## Adjusting the share of Cl replaced by Br to reach a target mean nearest-neighbour distance in Cs2NaLaCl6 (Fm-3m)

Our goal is a mean nearest-neighbour distance of 2.959 Å for Cs2NaLaCl6 (Fm-3m), within 0.007 Å, and the setting we can change is the share of Cl replaced by Br. We find it by running SevenNet-l3i5+D3(BJ) calculations in SevenNet 0.13.0. We cannot choose any setting we like here. The only ones we can run are 0, 33.3, 66.7, 83.3 and 100 %.

Our first calculation is at 100 %, and the result is 3.111 Å. With 66.7 %, the next run gives 3.034 Å. We chose this setting because the first run, made at one end of the range, gave a value that was too high, which leaves only the settings on one side.

A linear estimate from the last two runs puts the target at about 34 %. The nearest setting we can use is 33.3 %, which gives 2.991 Å. A straight line through the last two runs reaches the target at about 8 %. The nearest setting available is 0 %, and it gives 2.963 Å. This is close enough to the target of 2.959 Å, so the search ends after four runs.